**Which pressure gives Hf2TeSe2S (P3m1) the required change in volume per atom**

We search for the pressure that brings the change in volume per atom of Hf2TeSe2S (P3m1) to -2.797 % within 0.200 %, using PBE+D3(BJ) in GPAW. The available runs cover 0.5, 1, 1.5 and 2 GPa and no settings in between.

The search begins at 2 GPa, which gives -4.798 %. Because the first run sits at an end of the range and falls short, the search continues on the one remaining side. Setting 1 GPa follows and yields -2.665 %. That result meets the tolerance, and the search ends after two runs. Exactly -2.797 % falls at approximately 1.062 GPa when we interpolate between runs.